This part asks at which share of Sr replaced by Pb the lattice parameter c of BaSr3HF7 (Amm2) comes to 11.761 Å, with a tolerance of 0.008 Å. To answer this, calculations were run with PBEsol in GPAW 26.7.0. No settings other than 0, 33.3, 66.7 and 100 % can be used in the calculations.

Starting at 66.7 %, the calculated value is 11.816 Å. The value is above the target. Since a single run does not show the direction, a second run at 100 % is needed, and it gives 11.911 Å. Drawing a straight line through the last two results puts the target at about 47 %. The closest available setting is 33.3 %, and there the value is 11.783 Å. This moved in the right direction, but not by enough. A run further on, at 0 %, gives 11.756 Å. The result is within the tolerance, so the search is complete after four runs. If the runs are interpolated, the setting for exactly 11.761 Å comes out as about 6.2 %.